We need the biaxial strain in the (0001) plane that brings the volume per atom of GaAlN2 (P3m1) to 11.51 Å³, within 0.03 Å³. Runs are made with PBE in VASP 6.6.1. Runs are possible at -1, 0, +1 and +2 % only.

At 0 %, the first calculation gives 11.19 Å³.
It is known that stretching a crystal usually gives it more volume. The value is too low, so +2 % is the next setting. It gives 11.53 Å³.
This is within the tolerance. The search ends after two runs.